Which of these 9 sheets that contain tellurium comes to an electron affinity of 3.773 eV, within 0.030 eV? Each is calculated in turn with HSEsol using VASP 6.6.1. All structures were taken after a relaxation with rev-vdW-DF2. For each candidate, the band gap is already known from previous calculations:

```
candidate	form	band gap (eV)
MoTe2	turned 180°, Te over a hollow	1.538
Mo2Te3Se	2 layers	1.331
CrGeTe3	2 layers	0.931
WTe2	2 layers	1.446
PbSb2Te4	parallel, Te over Te	0.922
SnTe	3 layers	0.152
GeBi2Te4	2 layers	0.983
SnSb2Te4	2 layers	0.522
GeSnSb4Te8	single layer	0.809
```

Previous work on sheets that contain tellurium shows that their band gaps and electron affinities mostly move in opposite directions, which guides the selection.

The first candidate is CrGeTe3, with an electron affinity of 4.455 eV.

Too high. The next candidate should have a larger band gap, so we take MoTe2 (1.538 eV). Its result is 3.767 eV.

This crystal is therefore the one sought, and the search ends after two runs.